**SnSiO4 (P2_1/c): setting the density by biaxial strain in the (001) plane**

The question is which biaxial strain in the (001) plane brings the density of SnSiO4 (P2_1/c) to 5.77 g/cm³, within 0.02 g/cm³. Calculations with PBEsol in VASP 6.6.1 answer it. The available settings are -2.4, -1.2, 0, +1.2 and +2.4 %. No others can be run.

First setting: +1.2 %. Result: 5.83 g/cm³. So far the result is too high. Since stretching a crystal usually lowers its density, the next setting is +2.4 %. It gave 5.73 g/cm³. No available setting hits 5.77 g/cm³ within the tolerance. The target lies between the results for +1.2 % and +2.4 %. The closest is +2.4 %, with 5.73 g/cm³. Interpolating linearly between +1.2 % and +2.4 % gives about +1.9 %.